Which of 13 crystals of the NiAs type has a c-axis thermal expansion coefficient at 300 K of 4.5 ×10⁻⁶/K, within 1.0 ×10⁻⁶/K? We calculate the c-axis thermal expansion coefficient at 300 K one candidate at a time with PET-OMAD-S in UPET. The table below lists the shear modulus for each candidate, as known from earlier calculations.

```
candidate  shear modulus (GPa)
AlRh                        64
NiTe                        36
PtBi                        31
MoP                        125
TiO                        176
NiAs                        43
AuSn                        26
PtSn                        46
PdTe                        24
CdSe                        12
GaAs                        11
PdSb                        29
AlRu                        55
```

Earlier results for crystals of the NiAs type show that those with a higher shear modulus mostly have a smaller c-axis thermal expansion coefficient at 300 K. This guides the choice of candidates.

A first run on MoP yields -4.3 ×10⁻⁶/K.

With the result too low, we turn to AlRu, which has a lower shear modulus (55 GPa). Result: 11.1 ×10⁻⁶/K.

The value lies above the target. Next is AlRh, whose shear modulus of 64 GPa is higher, and it gives 5.4 ×10⁻⁶/K.

This crystal is the one sought, so the search ends after three runs.